This section determines the pressure at which the entropy at 298 K of BaF2 (fluorite) reaches 28.3 J/(K·mol of atoms), within 0.2 J/(K·mol of atoms), using PBEsol calculations in VASP. Calculations are available only at the settings 0, 4, 8 and 12 GPa.

A first calculation at 12 GPa yields 27.4 J/(K·mol of atoms).

The value from the first run, made at the end of the available range, is too low. The search accordingly moves to the settings that remain on one side, beginning with 4 GPa, which gives 29.8 J/(K·mol of atoms).

A straight line through the last two runs reaches the target at about 9.0 GPa. The nearest available setting is 8 GPa, which gives 28.4 J/(K·mol of atoms).

The target of 28.3 J/(K·mol of atoms) is thereby met within the tolerance, and the search ends after three runs.